For Ga2AsP (P-4m2), which biaxial strain in the (001) plane gives a volume per atom of 22.78 Å³, to within 0.04 Å³? Calculations with PBE, run in Quantum ESPRESSO, will tell us. Calculations are possible at 0, +1, +2 and +3 %, but not at any setting in between.

The first run, at +3 %, gives 23.01 Å³.

The value so far is too high. Since stretching a crystal usually gives it more volume, the next setting should be +2 %, which gives 22.77 Å³.

This result is close enough to the target, so no further runs are needed.

For exactly 22.78 Å³, interpolation between the runs gives about +2.04 %.